Which of 13 films with (11-20) faces has an ionisation energy of 4.5 eV, within 0.1 eV? The ionisation energy is calculated for one candidate at a time with r2SCAN in GPAW 26.7.0. The table below lists the band gap of each candidate, taken from previous calculations.

```
candidate        crystal structure             film  band gap (eV)
Si3Sn(11-20)                  P3m1  6.0 Å, H-capped            2.3
BaNa2S2(11-20)               P-3m1           13.6 Å            3.0
Li2HCl(11-20)                 R-3m           15.0 Å            4.3
LiCuS(11-20)              P6_3/mmc            9.7 Å            2.5
CuSiAsS(11-20)                 R3m            9.4 Å            0.4
KCrS2(11-20)                  R-3m            7.2 Å            0.6
CdPbSeS(11-20)                 R3m            8.1 Å            1.9
Al2GaAs3(11-20)               P3m1            6.0 Å            0.6
Ba2Li2CS(11-20)              P-6m2            6.2 Å            0.4
MgSe(11-20)               wurtzite            8.4 Å            3.5
Zn2CdSe3(11-20)               P3m1            8.2 Å            2.1
MgSiO3(11-20)                  R3c            7.3 Å            4.4
Ca3SeS2(11-20)               P-6m2            4.0 Å            3.3
```

The selection is guided by a trend seen in earlier results for films with (11-20) faces: those with a larger band gap tend to have a higher ionisation energy.

The first candidate is Ba2Li2CS(11-20), with an ionisation energy of 2.4 eV.

Since the value falls short of the target, the next candidate has a larger band gap. This is BaNa2S2(11-20) (3.0 eV), which yields 4.5 eV.

This candidate satisfies the target within the tolerance, which completes the search after two runs.